Setting the in-plane stress of Li3Ag3Sn2 (Pmm2) by adjusting the biaxial strain in the (001) plane

We look for the biaxial strain in the (001) plane that brings the in-plane stress of Li3Ag3Sn2 (Pmm2) to 1.2 GPa, allowing a deviation of 0.2 GPa. Each run uses PET-OMAD-S in UPET. Calculations can only be carried out at the following settings: -2, -1, +1 and +2 %.

At −1 %, the first calculation gives −1.3 GPa. It is known that more stretching needs more tensile stress. Since the value so far is too low, this points the search toward +1 %, and that setting gives 1.2 GPa. This meets the target of 1.2 GPa within the tolerance, and the search ends.